We have 10 crystals of space group I4/mcm that contain tellurium and want one whose formation energy is -0.28 eV/atom, give or take 0.03 eV/atom. The formation energy is calculated with VASP 6.6.1 at the PBE level, one crystal at a time.

The table below lists the volume per atom of each candidate, taken from earlier calculations.

```
candidate   volume per atom (Å³)
BaPr2FeTe5                 32.52
ZnSnTe2                    28.74
GaTlTe2                    32.35
AlAuTe2                    26.51
KInTe2                     36.24
CdPbTe2                    30.85
RbInTe2                    38.67
LiInTe2                    29.91
InTe                       33.66
NaInTe2                    32.20
```

Among crystals of space group I4/mcm that contain tellurium, a larger volume per atom has mostly gone with a lower formation energy in earlier results, and this helps us decide what to try next. First, NaInTe2: the calculation gives -0.58 eV/atom. Since the value is too low, we look for a smaller volume per atom. ZnSnTe2 has 28.74 Å³, and its result is 0.07 eV/atom. A linear estimate from the last two results suggests a volume per atom of about 30.60 Å³. Among those left, CdPbTe2 is nearest at 30.85 Å³. Its result is -0.29 eV/atom. CdPbTe2 meets the target with -0.29 eV/atom.